### Matching a wanted minimum direct gap with one of the crystals of three elements

The task: among 10 crystals of three elements, find one with a minimum direct gap of 2.254 eV, within 0.100 eV. Each candidate takes a PBE+U calculation in VASP 6.6.1, run one after another. The mean atomic mass of every candidate is already known:

| candidate | structure | mean atomic mass (u) |
|---|---|---|
| CaTiO3 | P4mm | 27.19 |
| Si2GeO6 | C222 | 24.98 |
| SnPbO3 | cubic perovskite | 74.78 |
| GePb2O6 | C222 | 64.78 |
| Hf3TiO8 | Pm-3m | 59.28 |
| Zn3CdO4 | P3m1 | 46.57 |
| CoAgO2 | P6_3/mmc | 49.70 |
| Zn4Se3O | R3m | 64.30 |
| TaFeSb | half-Heusler | 119.52 |
| MgZnO2 | P-4m2 | 30.42 |

For crystals of three elements, earlier results suggest that the minimum direct gap is mostly smaller when the mean atomic mass is higher. We let this guide the search.

The first candidate is Si2GeO6, with a minimum direct gap of 4.323 eV.

Since the value is too high, the next candidate has a higher mean atomic mass: SnPbO3 with 74.78 u, giving 2.021 eV.

A straight line through the last two results puts the target at a mean atomic mass of about 69.74 u. Of the crystals left, GePb2O6 (64.78 u) comes nearest, and it gives 0.580 eV.

Against the rule of thumb, GePb2O6 took us away from the target. The mean atomic mass alone does not decide the result, so the search goes on. Since the value is too low, the next candidate has a lower mean atomic mass: MgZnO2 with 30.42 u, giving 2.347 eV.

This is the crystal we were looking for.